For Cu3Ag3Sn2 (Pmm2), I want the biaxial strain in the (001) plane that puts the density at 9.33 g/cm³, within 0.01 g/cm³. The runs use r2SCAN in VASP. Runs were possible only at -2, -1, 0, +1 and +2 %, so the answer is limited to these settings.

My first run is at 0 % and yields 9.40 g/cm³.

Because stretching a crystal usually lowers its density and the current value is too high, the next setting to try is +2 %. It gives 9.25 g/cm³.

From a straight line through the last two points, the target should lie at about +0.9 %. The closest setting I can use is +1 %, and it gives 9.33 g/cm³.

With this, the search is done. The result is within the tolerance, and it took three runs.